# Search for the biaxial strain in the (001) plane at which CeNiSi2 (Cmcm) reaches a target density

For CeNiSi2 (Cmcm), the biaxial strain in the (001) plane is varied until the density is 6.304 g/cm³ within 0.020 g/cm³. All runs use MACE-MPA-0 in MACE. Runs are possible only at the following settings: -3, -2, -1 and 0 %.

The first run, at −3 %, gives 6.432 g/cm³.

So far the result is too high, and because stretching a crystal usually lowers its density, the search moves to −1 %: 6.257 g/cm³.

The last two runs, joined by a straight line, put the target at about −1.5 %. The run at −2 %, nearest available, gives 6.343 g/cm³.

No setting meets the tolerance. The target of 6.304 g/cm³ lies between the results for the neighbouring settings −2 % and −1 %, but neither is close enough. The closer is −2 %, with 6.343 g/cm³. A straight line between the two reaches the target at about −1.5 %.

For reference, the complete sequence of runs is tabulated below.

```
strain (%)  density (g/cm³)
−3                    6.432
−1                    6.257
−2                    6.343
```